Among 11 crystals of space group P-3m1, the aim is a maximum zone-centre phonon frequency without LO shift of 558.25 cm⁻¹ (tolerance 30.00 cm⁻¹). Candidates are calculated one by one using MACE-MPA-0 in MACE 0.3.16.

Previous calculations provide the following values of mean nearest-neighbour distance for the candidates:

```
candidate    mean nearest-neighbour distance (Å)
CdCu2SnO4                                   1.93
LaLuAl2O6                                   1.95
Y3Ti2AlO9                                   2.04
In2AgAu2                                    2.83
Cr3CN2                                      2.00
AlGaCu2O4                                   1.90
Hf5NbC2N4                                   2.26
MgCd2O3                                     2.27
CoCu2Ag3Sn6                                 2.69
HgPt2Te3                                    2.70
HgSnPb4Te6                                  3.19
```

The choice of the next candidate follows a trend seen in earlier results for crystals of space group P-3m1: a larger mean nearest-neighbour distance mostly accompanies a lower maximum zone-centre phonon frequency without LO shift.

1. For Y3Ti2AlO9, the first candidate, the maximum zone-centre phonon frequency without LO shift comes out as 801.64 cm⁻¹.
2. Too high: the next candidate needs a larger mean nearest-neighbour distance. MgCd2O3, at 2.27 Å, yields 490.58 cm⁻¹.
3. Linear estimation gives a mean nearest-neighbour distance of about 2.22 Å for the target. Among the candidates left, Hf5NbC2N4 lies nearest at 2.26 Å, and its result is 571.48 cm⁻¹.

After three runs, this crystal is identified as the one sought.